## Finding the pressure that gives La2YTaO7 (Cmmm) its target minimum direct gap

We want the pressure at which the minimum direct gap of La2YTaO7 (Cmmm) comes to 4.71 eV, give or take 0.02 eV. Calculations with HSE06@PBE in GPAW should tell us. We did not relax the structures in this step. That had already been done with PBEsol. The settings available for runs are 0, 2.5, 5, 7.5 and 10 GPa, and only those.

Starting point: 5 GPa, which gives 4.79 eV. That is too high, and one run does not show which way to move, so the second run goes at 10 GPa. It gives 4.63 eV.

From the last two runs, a linear estimate lands at about 7.5 GPa. The closest setting we can use is 7.5 GPa. Result: 4.71 eV. That result is within the tolerance, which wraps up the search after three runs.

For reference, here are all the runs described above, in the order they were made:

```
pressure (GPa)  minimum direct gap (eV)
5                                  4.79
10                                 4.63
7.5                                4.71
```